Screening crystals that contain fluorine for a target band gap

r2SCAN calculations in the unnamed plane-wave code, one candidate at a time, seek a band gap of 1.62 eV (within 0.20 eV) among 10 crystals that contain fluorine. Earlier calculations provide the volume per atom of every candidate, listed below.

| candidate | structure | volume per atom (Å³) |
|---|---|---|
| CsTlF4 | Pbcm | 19.8 |
| RbCdCO3F | P-6m2 | 14.6 |
| BaMgSbF | P4/nmm | 26.1 |
| BaMgPF | P4/nmm | 22.2 |
| LiF | zinc blende | 9.9 |
| Ca3MgF8 | Cmmm | 12.5 |
| KF | rock salt | 18.8 |
| BaMgAsF | P4/nmm | 23.2 |
| RbKF2 | R-3m | 20.5 |
| KAgF2 | R-3m | 16.5 |

Among crystals that contain fluorine, those with a larger volume per atom have mostly had a smaller band gap in earlier results, and the choice of candidates follows this.

First candidate: BaMgAsF, giving 1.96 eV.

This is too high, so a crystal with a larger volume per atom comes next: BaMgSbF, with 26.1 Å³. It gives 1.57 eV.

The result is within the tolerance, and this crystal is the one sought.